The aim was to find which of 10 films with (110) faces has an electron affinity of 4.33 eV to within 0.10 eV. Candidates were calculated one after another with CP2K at the PBE+D4 level. The crystal structures had been relaxed beforehand with PBE. The band gap of each candidate, as known from earlier calculations, is listed in the following table.

```
candidate,crystal structure,film,band gap (eV)
CuInS2(110),I-42d,5.9 Å,0.937
AlAs(110),zinc blende,10.1 Å,0.819
ZnHgO2(110),Cmmm,6.1 Å,0.185
InAs(110),zinc blende,10.9 Å,0.592
ZnO(110),zinc blende,9.8 Å,1.165
InN(110),zinc blende,8.9 Å,0.433
BaSrCl2F2(110),Imma,4.3 Å,5.534
AlHO2(110),Pnma,6.9 Å,3.138
AlN(110),rock salt,12.9 Å,1.205
BaO(110),rock salt,9.9 Å,1.374
```

The choice of the next candidate was based on earlier results for films with (110) faces, according to which a larger band gap is mostly accompanied by a smaller electron affinity. Initially, BaO(110) was calculated, and its electron affinity was found to be 1.25 eV. As the value was too low, ZnHgO2(110) was taken next because of its smaller band gap of 0.185 eV. A value of 5.35 eV was obtained. According to a linear estimate, the target corresponded to a band gap of about 0.481 eV. The next candidate was InN(110) (0.433 eV), which gave 4.77 eV. Since the value exceeded the target, CuInS2(110), with a larger band gap of 0.937 eV, was calculated next, yielding 4.25 eV. Agreement within the tolerance was thereby obtained, and the search among the crystals was ended after four runs.